We searched among 12 crystals that contain tin for one with a minimum direct gap of 1.3 eV, within 0.1 eV, calculating the minimum direct gap with LDA in CP2K for one candidate at a time. The table below lists the volume per atom of each candidate, as known from earlier calculations.

| candidate | volume per atom (Å³) |
|---|---|
| Si2Sn (Cm) | 23.566 |
| Si3Sn (Pmn2_1) | 22.471 |
| ZnSnO2 (I4mm) | 15.428 |
| Sn4Se3S5 (R3m) | 23.608 |
| ScCuSn2O6 (Amm2) | 12.566 |
| Ti2CdSnO6 (R3) | 12.067 |
| Si5GeSn2 (P-42m) | 22.832 |
| MgCdSnO3 (Pmm2) | 16.649 |
| ZrSnS4 (P3m1) | 21.431 |
| SnS2 (Fd-3m) | 22.315 |
| Sn3N4 (P6_3/m) | 15.871 |
| GeSnTeS (R3m) | 24.655 |

Since earlier results for crystals that contain tin show that a smaller minimum direct gap is mostly found where the volume per atom is larger, the search was directed accordingly. The search started with GeSnTeS, whose minimum direct gap comes out as 0.2 eV. This is below the target, so we turned to a crystal with a smaller volume per atom, namely ZnSnO2 (15.428 Å³), which gives 1.3 eV. This crystal is therefore the one sought, and the search ended after two runs.